## GaAs (zinc blende): adjusting the share of Ga replaced by B to set the lattice parameter a

To find the share of Ga replaced by B at which GaAs (zinc blende) has a lattice parameter a of 4.8865 Å (within 0.0500 Å), I ran PBE calculations in SIESTA. Calculations can only be done at 0, 25, 75 and 100 %.

I started at 25 %, which gives 5.5561 Å. That is too high, and one run does not show which way to go, so the second run is at 0 %. It gives 5.7865 Å. Linearly, the last two runs point to about 98 %. The nearest setting is 100 %, and the calculation there gives 4.8526 Å. That meets the target within the tolerance, and the search ends there.